Runs with PBEsol in VASP 6.6.1 are used to find the strain along [100] under uniaxial stress that brings the transverse strain of GaIn3As3P (Pmm2) to -0.44 %, within 0.04 %. Calculations are available only at -1.5, -0.75, +0.75 and +1.5 %.

The search starts at -0.75 %, which gives 0.21 %.

+0.75 % comes next and gives -0.24 %. It was chosen because the value so far is too high and a crystal that is stretched in one direction usually shrinks across it.

Through the last two results, a straight line meets the target at about +1.42 %, so the next run is at +1.5 %. It gives -0.45 %.

This meets the target of -0.44 % within the tolerance after three runs.